Target: a density of states near the Fermi level of 0.18 states/eV per atom ± 0.01 states/eV per atom for ScIn2AsP2 (P-6m2). The setting varied is pressure, and each run is a PBE+D3(BJ) calculation in GPAW. The available settings are limited to 0, 1.5, 3 and 4.5 GPa.

Run 1 is at 0 GPa and gives 0.12 states/eV per atom. An undershoot at the very first run, which used the outermost setting, leaves a single direction open. Moving one step in that direction, to 1.5 GPa, gives 0.14 states/eV per atom. The last two runs, joined by a straight line, point to about 4.5 GPa. Taking the nearest available setting, 4.5 GPa, gives 0.22 states/eV per atom. Drawing a straight line through the last two results puts the target near 3.0 GPa. At 3 GPa, the nearest setting available, the value is 0.18 states/eV per atom. That lies close enough to 0.18 states/eV per atom, and the search stops after four runs.